# Screening crystals of three elements by elastic constant C11

We calculate the elastic constant C11 of 10 crystals of three elements one by one with MACE-MPA-0 in MACE 0.3.16 until one reaches 213 GPa within 10 GPa.

The table below collects the mean nearest-neighbour distance of every candidate from earlier calculations.

| candidate | structure | mean nearest-neighbour distance (Å) |
|---|---|---|
| HfTi2N3 | I4/mmm | 2.0978 |
| NdAuPb | P6_3mc | 2.9758 |
| Ta3W3N4 | P4mm | 2.1759 |
| Si7SnC8 | F-43m | 1.9138 |
| Ni2AgSn | Heusler | 2.6750 |
| MnFe2Pd9 | P4/mmm | 2.7447 |
| Al3CoRh | P3m1 | 2.4786 |
| YInO3 | R3c | 2.1818 |
| TiNbRu4 | F-43m | 2.6849 |
| BaNa2S2 | P-3m1 | 2.9150 |

For crystals of three elements, earlier results link a larger mean nearest-neighbour distance to a mostly lower elastic constant C11, and the search relies on this link.

For the first candidate, HfTi2N3, the calculation yields 472 GPa. This is too high, so we turn to a crystal with a larger mean nearest-neighbour distance: MnFe2Pd9, with 2.7447 Å, which gives 219 GPa. We reach the target with MnFe2Pd9, at 219 GPa, after two runs.